The task is to find, among 8 films that contain titanium, a crystal whose electron affinity is 3.4 eV within 0.1 eV. Calculations with PBE+U in SIESTA treat one candidate after another. All structures were taken after a relaxation with PBEsol. The table lists the band gap of every candidate, taken from earlier calculations.

\begin{tabular}{lrrr}
\hline
candidate & crystal structure & film & band gap (eV) \\
\hline
Ti5Se2O8(001) & – & 12 Å, Se at the surface & 0.7 \\
TiO2(010) & Pbca & 13.8 Å & 2.8 \\
Ti5S2O8(001) & – & 12 Å, S at the surface & 1.2 \\
ZrTiO4(010) & P2\_1/m & 5.8 Å & 4.2 \\
Sr2HfTiO6(100) & I4/m & 11.2 Å & 3.3 \\
Sr2ZrTiO6(100) & I4/m & 5.6 Å & 3.9 \\
HfTiO4(010) & P2\_12\_12 & 10.1 Å & 3.2 \\
TiGeO4(010) & Cmmm & 12.9 Å & 1.7 \\
\hline
\end{tabular}

Within films that contain titanium, earlier results link a larger band gap to a smaller electron affinity in most cases. This points the search to the next candidate.

First comes Ti5S2O8(001), whose electron affinity is 5.3 eV. The last value is too high. A larger band gap points to TiO2(010), at 2.8 eV, which gives 4.9 eV. To lower the result, we choose Sr2ZrTiO6(100), whose band gap of 3.9 eV is larger. The calculation gives 1.1 eV. The last two results, joined by a straight line, reach the target at a band gap of about 3.2 eV. Next comes HfTiO4(010), the closest left at 3.2 eV, which gives 3.4 eV. With a value this close to the target of 3.4 eV, this crystal is the answer, found after four runs.